### A search over the strain along [010] under uniaxial stress for a chosen volume per atom of SiSn2S4 (P2_1/c)

At which strain along [010] under uniaxial stress does the volume per atom of SiSn2S4 (P2_1/c) reach 24.456 Å³, within 0.030 Å³? We answer this with a series of rev-vdW-DF2 calculations in VASP. Only the settings 0, +1.5, +3 and +4.5 % were available for the calculations, and any answer must be drawn from them.

A first calculation at +4.5 % gives 24.641 Å³. The value so far was too high. Because stretching a crystal usually gives it more volume, the next run used +1.5 %, which gave 24.281 Å³. A straight line through the last two runs reaches the target at about +3.0 %. The nearest available setting is +3 %, which gives 24.456 Å³. This meets the target of 24.456 Å³ within the tolerance, and the search stops.